Find one of 13 crystals of three elements whose band gap is 2.90 eV, within 0.10 eV. You compute the candidates one after another using RPBE in SIESTA 5.4.2.

You start from the known mean atomic masses of the candidates, listed below.

| candidate | mean atomic mass (u) |
|---|---|
| In2CdO4 (spinel) | 58.0 |
| HfSnO4 (P-4m2) | 60.2 |
| MgIn2S4 (spinel) | 54.6 |
| ZrGe2Sn (P-4m2) | 88.8 |
| TiNi2Pt (Heusler) | 90.1 |
| LaAlO3 (R-3c) | 42.8 |
| Mg2GeSe3 (P-3m1) | 59.7 |
| AlGaO3 (C2/m) | 28.9 |
| TaVO5 (Pmn2_1) | 44.6 |
| RhIrO4 (Cmmm) | 59.9 |
| ZrSn3S8 (R-3m) | 58.7 |
| SrHfSb6 (Cm) | 124.6 |
| Rb2PtCl6 (Fm-3m) | 64.3 |

Past results for crystals of three elements guide the search. In these crystals a higher mean atomic mass mostly means a smaller band gap.

The first candidate is ZrSn3S8, and its band gap comes out as 0.66 eV. The value is too low. Next is AlGaO3, whose mean atomic mass of 28.9 u is lower, and the result is 2.92 eV. That matches the target of 2.90 eV, and the search ends after two runs.